### Reaching a target band gap in AlAgO2 (R3m) through the pressure

The question is at which pressure the band gap of AlAgO2 (R3m) reaches 1.118 eV, within 0.004 eV. I answered it with PBE calculations in VASP 6.6.1. Runs are restricted to the following settings: 0, 1.5, 3 and 4.5 GPa.

I started at 0 GPa, which gives 1.066 eV. The opening run was at the limit of the settings and gave too low a value. All other settings are therefore on the same side, and 1.5 GPa came next. It returned 1.094 eV. A straight line through the last two runs reaches the target at about 2.8 GPa. The nearest available setting is 3 GPa, which gives 1.121 eV. The search ends at 3 GPa, where the value of 1.121 eV meets the target. It needed three runs.